# The pressure that gives SrScCu10 (P6/mmm) a chosen lattice parameter a

At which pressure does the lattice parameter a of SrScCu10 (P6/mmm) reach 5.00 Å? A deviation of 0.01 Å is allowed. The runs use PBE in VASP. The settings at which a calculation may be performed are restricted to 0, 4, 8 and 16 GPa.

Start at 0 GPa. The result is 5.08 Å. So far the result was too high. It is known that pressure usually shortens the lattice parameters. That pointed to 4 GPa as the next setting. The run gave 5.00 Å. This is within the tolerance. The search ends here.